For AlNi (CsCl type), the goal is a volume per atom of 12.309 Å³ within 0.040 Å³, and PBEsol calculations in Quantum ESPRESSO are used to find the biaxial strain in the (111) plane that achieves it. Because the runs could be performed only at 0, +1.5, +3 and +4.5 %, the search for the wanted value is restricted to these settings.

The search opens with a run at 0 %, which gives 11.732 Å³. The value so far was too low. Because stretching a crystal usually gives it more volume, the next run used +3 %, which gave 12.285 Å³. This meets the target of 12.309 Å³ within the tolerance, and the search stops.